The aim was to find the biaxial strain in the (001) plane at which the minimum direct gap of KSrHfBiO6 (F-43m) reached 0.771 eV, within 0.020 eV. Each run was a vdW-DF-cx calculation in SIESTA. Only 0, +0.75, +1.5 and +2.25 % were available as settings for the runs.

A first run was made at 0 %, giving 1.026 eV. The value from the first run, made at the edge of the available settings, was too high. This left settings on one side only. +0.75 % came next and gave 0.900 eV. A linear estimate from the last two runs put the target at about +1.52 %, so the next run was at +1.5 %, the closest setting available. It gave 0.779 eV. The result matched the target of 0.771 eV within the tolerance, and no further runs were made.